Screening crystals that contain tin for a target mean nearest-neighbour distance

The task is to find, among 11 crystals that contain tin, a crystal whose mean nearest-neighbour distance is 2.7204 Å within 0.0400 Å. Each candidate is computed in turn with PBE in VASP.

The candidates, with their known mean atomic mass, are:

| candidate | mean atomic mass (u) |
|---|---|
| Ba2RuSnO6 (P4/mmm) | 59.04 |
| Al2AgPdSn2 (P-6m2) | 84.28 |
| Cs2SnI3BrCl2 (Cm) | 101.78 |
| HfSnPb2O6 (Fm-3m) | 80.76 |
| HfSnPb2O6 (P4mm) | 80.76 |
| SiSnC (Pm) | 52.94 |
| BaSr2TiSn2O9 (P-3m1) | 49.46 |
| SnPb2Te2Se (Imm2) | 144.55 |
| HfGeSn2O8 (P2/m) | 51.38 |
| LiLaSnP2 (Pmmm) | 65.30 |
| In2NiSn (P4/mmm) | 101.76 |

To guide the choice, we use a trend from earlier results for crystals that contain tin: those with a higher mean atomic mass mostly have a larger mean nearest-neighbour distance.

For Cs2SnI3BrCl2, the first candidate, the result is 2.9753 Å. To bring the value down, Al2AgPdSn2 is calculated (mean atomic mass 84.28 u, lower): 2.7197 Å. That result matches the target of 2.7204 Å, and the search stops after two runs.